Searching films that contain sulfur for a target ionisation energy

For 12 films that contain sulfur, r2SCAN+rVV10 calculations in the unnamed code determine the ionisation energy one crystal at a time until one matches 5.130 eV within 0.070 eV. The following table lists the band gap for each candidate, taken from earlier calculations.

| candidate | crystal structure | film | band gap (eV) |
|---|---|---|---|
| InTlS2(100) | I4/mcm | 11.6 Å | 1.363 |
| MgCdS2(11-20) | P3m1 | 12.2 Å | 2.786 |
| Cu2GeSe2S(100) | Cmc2_1 | 11.5 Å | 0.721 |
| Pb7SeS6(110) | C2/m | 8.3 Å | 1.356 |
| Li3PS4(100) | I-42m | 8.3 Å | 2.410 |
| KCSN(010) | Pbcm | 16.4 Å | 4.553 |
| CuSbS2(100) | Pnma | 15.0 Å | 0.294 |
| ZnS(11-20) | wurtzite | 3.8 Å | 3.611 |
| CdS(10-10) | wurtzite | 10.7 Å | 1.843 |
| PdS2(010) | Pbca | 5.6 Å | 0.733 |
| SnPbSeS(11-20) | R3m | 8.5 Å | 1.189 |
| Bi2SO2(100) | Pnnm | 3.8 Å | 2.004 |

Among films that contain sulfur, a larger band gap mostly goes with a higher ionisation energy, according to earlier results. The search uses this to pick candidates.

The first candidate is SnPbSeS(11-20), with an ionisation energy of 4.593 eV. The result falls short of the target. We pick Bi2SO2(100), with a larger band gap of 2.004 eV, and obtain 5.143 eV. This is the crystal the search looks for, so the search stops.